The task in this entry is to find the share of Al replaced by Sc at which the bulk modulus of AlN (zinc blende) comes to 191.98 GPa, with a tolerance of 4.00 GPa. I use optB86b-vdW in VASP 6.6.1. For this question I am restricted to runs at 0, 25, 50, 75 and 100 %.

The first run, at 100 %, gives 146.13 GPa. I began at an extreme setting, and the value came out too low. That leaves the settings on a single side, and of these I take 50 % next. The result is 166.46 GPa. The direction was right but the step too short. At 25 %, further on, the result is 180.79 GPa. A linear estimate from the last two runs puts the target near 5 %. I run at 0 %, the closest available setting, and get 198.87 GPa. Since the settings 0 % and 25 % are adjacent and bracket 191.98 GPa without either coming within the tolerance, no setting satisfies the target. I take 0 %, with 198.87 GPa, as the closest result. Linear interpolation between the two suggests about 10 %.